This entry records a search among 11 sheets that contain zinc for one with an electron affinity of 2.88 eV, to within 0.09 eV. Candidates are calculated one after another using PBE in VASP 6.6.1. For each candidate, the mean nearest-neighbour distance is available from earlier work and is summarised here.

<table>
<tr><th>candidate</th><th>mean nearest-neighbour distance (Å)</th></tr>
<tr><td>ZnSiCl6</td><td>2.27</td></tr>
<tr><td>ZnCdI4</td><td>2.91</td></tr>
<tr><td>ZnCdBr4</td><td>2.69</td></tr>
<tr><td>Zn3GeTeSe2S</td><td>2.41</td></tr>
<tr><td>ZnGeCl6</td><td>2.35</td></tr>
<tr><td>MgMnZn2Cl8</td><td>2.50</td></tr>
<tr><td>MgZnCl4</td><td>2.50</td></tr>
<tr><td>ZnGeI6</td><td>2.80</td></tr>
<tr><td>MgZnCd2Cl8</td><td>2.55</td></tr>
<tr><td>ZnSnO2</td><td>2.08</td></tr>
<tr><td>Zn3Si2GeCl18</td><td>2.30</td></tr>
</table>

Earlier results for sheets that contain zinc show that those with a larger mean nearest-neighbour distance mostly have a larger electron affinity. This trend guides the choice of candidates here. The first calculation, for MgMnZn2Cl8, yielded 4.25 eV. As the value is too high, the search moved to a smaller mean nearest-neighbour distance, choosing ZnSiCl6 (2.27 Å). The calculation gave 3.78 eV. The result exceeds the target. The next candidate is therefore ZnSnO2, whose mean nearest-neighbour distance is smaller at 2.08 Å. Its result was 2.74 eV. After three runs, no crystal meeting the condition has been found. The results and the search rule together place the mean nearest-neighbour distance of the wanted crystal between 2.08 Å and 2.27 Å, a range that no remaining candidate occupies. Nearest to the target of 2.88 eV was ZnSnO2, with 2.74 eV.